**Which of the crystals of the Cu3Au type has the wanted bulk modulus**

Goal: a bulk modulus of 31.8 GPa, to within 4.0 GPa. The candidates are 9 crystals of the Cu3Au type. PBE calculations in SIESTA are run for one at a time.

Earlier calculations give the formation energy of each candidate. The table lists them.

```
candidate  formation energy (eV/atom)
TiZn3                           −0.22
Li3Cu                            0.04
MnZn3                           −0.08
InAg3                           −0.03
Ir3Si                           −0.18
MgAu3                           −0.39
FeNi3                           −0.10
VZn3                            −0.09
Al3Co                           −0.21
```

We can use a trend here. Earlier results for crystals of the Cu3Au type show that the bulk modulus is mostly lower where the formation energy is higher. This points to the next candidate.

1. Candidate one is InAg3. Its calculated bulk modulus is 84.2 GPa.
2. Too high. We move to a higher formation energy and pick Li3Cu (0.04 eV/atom). The result is 32.1 GPa.

It meets the tolerance. This crystal is the answer, found after two runs.